This search asks which of 13 crystals of space group P-3m1 has a density of states near the Fermi level of 0.239 states/eV per atom to within 0.008 states/eV per atom. Candidates are calculated one by one with r2SCAN+rVV10, using VASP. Before these calculations, all structures had been relaxed with PBE.

For guidance, the table below gives the known mean atomic mass of each candidate.

| candidate | mean atomic mass (u) |
|---|---|
| AuSn2Sb | 139.04 |
| HfMoN2 | 75.61 |
| Al3Ni2 | 39.67 |
| AuPdSn2 | 135.20 |
| NiAgSn2 | 101.00 |
| TiSn | 83.29 |
| Hf2NbN3 | 81.98 |
| ZrMoN2 | 53.80 |
| Zr2TaC3 | 66.57 |
| Hf2CrN3 | 75.17 |
| ZrHf2CN2 | 81.37 |
| NiCuSn2 | 89.91 |
| In3Ni2 | 92.37 |

The choice is guided by a trend seen in earlier results for crystals of space group P-3m1: a higher mean atomic mass mostly means a higher density of states near the Fermi level. For Hf2CrN3, the first candidate, the density of states near the Fermi level is 0.288 states/eV per atom. Since the value is too high, we move to Zr2TaC3, which has a lower mean atomic mass (66.57 u). The result is 0.233 states/eV per atom. This crystal meets the target of 0.239 states/eV per atom, so the search stops after two runs.